## Sheets that contain sulfur: a search by effective hole mass

I look among 9 sheets that contain sulfur for one with an effective hole mass of 0.913 mₑ, within 0.070 mₑ. Each candidate is calculated separately with PBE in CP2K 2026.2. The crystal structures come from an earlier relaxation with PBE+D3(BJ). Here is the band gap of each candidate, as known from previous calculations.

| candidate | form | band gap (eV) |
|---|---|---|
| PtSnSe2S2 | 3 layers | 0.6 |
| W2MoTeS5 | 2 layers | 1.0 |
| ZrHf2S6 | 2 layers | 1.1 |
| ZrHf3Se4S4 | 2 layers | 0.6 |
| HfPt2S6 | 2 layers | 1.0 |
| Mo2TeSeS2 | 2 layers | 0.8 |
| Hf2SnSe3S3 | 2 layers | 0.4 |
| W2SeS3 | 3 layers | 0.7 |
| ZrHf3Se7S | single layer | 0.5 |

Among sheets that contain sulfur, earlier results show that a larger band gap mostly comes with a larger effective hole mass. So I use the band gap to decide which candidate to try.

The first candidate is HfPt2S6, and its effective hole mass comes out as 2.657 mₑ. Too high. The next candidate should have a smaller band gap, so I pick ZrHf3Se7S (0.5 eV), which gives 0.183 mₑ. This is too low, so I take a crystal with a larger band gap next: W2SeS3, whose band gap is 0.7 eV. It gives 0.875 mₑ. That fits 0.913 mₑ within the tolerance, and the search ends after three runs.